The aim is to find the biaxial strain in the (010) plane at which Sn2Te3S (Cm) has a density of states near the Fermi level of 0.313 states/eV per atom, to within 0.001 states/eV per atom. I use r2SCAN+D3(BJ) in VASP 6.6.1. Available settings: -3, -1.5, 0, +1.5 and +3 %. Calculations at other settings are not possible.

The first run, at 0 %, gives 0.327 states/eV per atom. That is too high, and one run does not show which way to go, so I try +1.5 %. It gives 0.316 states/eV per atom.

Since the last step helped but did not suffice, I go further, to +3 %, and obtain 0.313 states/eV per atom. That is within the tolerance, so the search ends here.